# Search for a target mean nearest-neighbour distance among crystals of space group Fm-3m that contain platinum

Using EAM in LAMMPS, I went through 8 crystals of space group Fm-3m that contain platinum one at a time to find one with a mean nearest-neighbour distance of 2.599 Å, allowing 0.009 Å. The mean atomic mass of each candidate was already known and is listed below.

| candidate | mean atomic mass (u) |
|---|---|
| PdPt3 | 172.91 |
| CoNi6Pt | 75.77 |
| AuPt7 | 195.32 |
| Ni7Pt | 75.74 |
| CuPt7 | 178.64 |
| Cu3Pt | 96.43 |
| Cu6AuPt | 96.67 |
| Co7Pt | 75.95 |

Earlier results for crystals of space group Fm-3m that contain platinum showed that those with a higher mean atomic mass mostly had a larger mean nearest-neighbour distance, so I used that to guide the choice.

I started with Cu3Pt, which gave 2.500 Å. Since the value was too low, I went for PdPt3, with a higher mean atomic mass of 172.91 u. It came out at 2.718 Å. Too high, so I moved to a lower mean atomic mass and tried Cu6AuPt, whose mean atomic mass is 96.67 u. The result was 2.596 Å. With this crystal inside the tolerance, the search was complete after three runs.